Among 10 crystals of space group P4/mmm that contain nitrogen, we look for one with a density of 5.5 g/cm³, within 0.2 g/cm³. Each candidate is calculated in turn with PBE in VASP.

Below, the mean atomic mass is listed for each candidate. These values are already known.

| candidate | mean atomic mass (u) |
|---|---|
| In2SbN3 | 65.6 |
| Ta2AlC2N | 71.2 |
| Hf2BeCN2 | 67.7 |
| SrCoN2 | 43.6 |
| MnRuN2 | 46.0 |
| GaIn2N | 78.3 |
| Ta5N | 153.1 |
| B3N2Cl | 16.0 |
| V3AlN4 | 29.5 |
| ZrAl3N4 | 28.5 |

Within crystals of space group P4/mmm that contain nitrogen, earlier results link a higher mean atomic mass to a higher density in most cases. This points the search to the next candidate.

Starting with Hf2BeCN2, we obtain a density of 10.3 g/cm³. This is too high, so a crystal with a lower mean atomic mass is next: B3N2Cl, with 16.0 u. It gives 2.3 g/cm³. The last two results, joined by a straight line, reach the target at a mean atomic mass of about 36.7 u. Next comes SrCoN2, the closest left at 43.6 u, which gives 5.4 g/cm³. The search stops here, since this crystal meets the requirement. It took three runs.